# Dependence of the mean nearest-neighbour distance of MgZnO2 (Pmn2_1) on thickness of a film with (100) faces

The question is at which thickness of a film with (100) faces the mean nearest-neighbour distance of MgZnO2 (Pmn2_1) comes to 1.945 Å to within 0.001 Å. It is answered by calculations with SevenNet-l3i5 in SevenNet. The available settings are limited to 4.9, 6.5, 8.2 and 9.8 Å, and each run uses one of these.

Starting at 4.9 Å, the calculation yields 1.926 Å. Since the result at the extreme setting was already too low, the search continues on the one remaining side with 8.2 Å, which gives 1.946 Å. That lies within the tolerance, and no further runs are needed.